One of 14 crystals of two elements is wanted whose elastic constant C11 is 104.9 GPa within 10.0 GPa. The elastic constant C11 comes from PBEsol runs in CP2K, one crystal per run. Table: formation energy of each candidate, from earlier calculations.

```
candidate     structure  formation energy (eV/atom)
AlPt              P2_13                       -1.05
NbGe2            I4/mmm                       -0.35
InN         zinc blende                        0.02
Al2Pt      antifluorite                       -0.87
AlSb        zinc blende                       -0.12
MgO           rock salt                       -2.75
Co2P       antifluorite                       -0.55
NbPt3        Cu3Au type                       -0.56
NbAl             P4/mmm                       -0.28
ZrAg             P4/nmm                       -0.16
ZrAl2       cubic Laves                       -0.54
Cd3P2             P-3m1                        0.06
NbAl3            I4/mmm                       -0.42
Sn3N4             I-43d                        0.34
```

Guide for the choice: in earlier results for crystals of two elements, the elastic constant C11 was mostly lower where the formation energy was higher.

1. The calculation for AlPt, the first candidate, yields 320.8 GPa.
2. Too high, so next comes a crystal with a higher formation energy: Sn3N4, at 0.34 eV/atom. It gives 103.2 GPa.

It meets the target 104.9 GPa, and the search ends with this crystal.